The hunt through crystals that contain sulfur for a given volume per atom

The search covers 11 crystals that contain sulfur, looking for one with a volume per atom of 18.82 Å³, within 0.50 Å³. Each candidate is calculated separately with HSE06+D3 in VASP.

The following table lists the known mean atomic mass of each candidate.

<table>
<tr><th>candidate</th><th>structure</th><th>mean atomic mass (u)</th></tr>
<tr><td>As2Te2S</td><td>R-3m</td><td>87.42</td></tr>
<tr><td>Bi6Te3Se4S2</td><td>C2/m</td><td>134.45</td></tr>
<tr><td>P4SeS5</td><td>P1</td><td>36.32</td></tr>
<tr><td>SO2</td><td>Aea2</td><td>21.35</td></tr>
<tr><td>Ga2Bi2Te3S3</td><td>Pm</td><td>103.64</td></tr>
<tr><td>H4CSN2</td><td>Pnma</td><td>9.51</td></tr>
<tr><td>InSbS</td><td>Pm</td><td>89.55</td></tr>
<tr><td>As2H2C9S2Cl2</td><td>P-1</td><td>23.23</td></tr>
<tr><td>H2C9S2I2N2</td><td>P-1</td><td>26.83</td></tr>
<tr><td>Bi2TeSeS</td><td>C2/m</td><td>131.32</td></tr>
<tr><td>InS</td><td>P6_3/mmc</td><td>73.44</td></tr>
</table>

Earlier results for crystals that contain sulfur show that those with a higher mean atomic mass mostly have a larger volume per atom. This guides the choice of the next candidate.

First up is Bi2TeSeS, which gives 29.92 Å³.

The result is too high. Aiming lower, we pick a candidate with a lower mean atomic mass, namely InS with 73.44 u, and obtain 26.85 Å³.

The result lies above the target. We move to a crystal with a lower mean atomic mass, SO2 (21.35 u), and get 18.99 Å³.

That is close enough to the target to end the search, after three runs, with this crystal.